We seek, among 10 crystals that contain bismuth, a crystal whose minimum direct gap equals 0.57 eV to within 0.06 eV. Each candidate is computed in turn with vdW-DF-cx in SIESTA 5.4.2. Earlier calculations give the mean nearest-neighbour distance of each candidate, as listed below.

| candidate | structure | mean nearest-neighbour distance (Å) |
|---|---|---|
| NaBiSe2 | R-3m | 2.9906 |
| TaPb2BiO6 | R-3 | 2.1472 |
| BiSCl | P6_3mc | 2.8164 |
| Bi3SbTe6 | R3m | 3.1116 |
| Bi4SeS5 | P2_1/m | 2.7513 |
| LaBiS2O | P4/nmm | 2.5436 |
| GeBi2Te4 | R-3m | 3.0538 |
| NaBiS2 | I4_1/amd | 2.8369 |
| LiBiSO | P4/nmm | 2.4028 |
| LiNbAlBiO6 | Pm | 1.9583 |

Guided by earlier results for crystals that contain bismuth, in which a larger mean nearest-neighbour distance mostly accompanies a smaller minimum direct gap, the search picks candidates accordingly. We begin with LiNbAlBiO6, obtaining 2.82 eV. Since the value is too high, Bi3SbTe6 is tried next, having a larger mean nearest-neighbour distance of 3.1116 Å. It yields 0.24 eV. Next comes NaBiSe2, whose mean nearest-neighbour distance of 2.9906 Å is closest to the linear estimate of 2.9641 Å. Its result is 1.34 eV. Following a straight line through the last two results points to a mean nearest-neighbour distance of roughly 3.0753 Å. The nearest candidate, GeBi2Te4 with 3.0538 Å, gives 0.57 eV. At 0.57 eV, the value for GeBi2Te4 satisfies the target.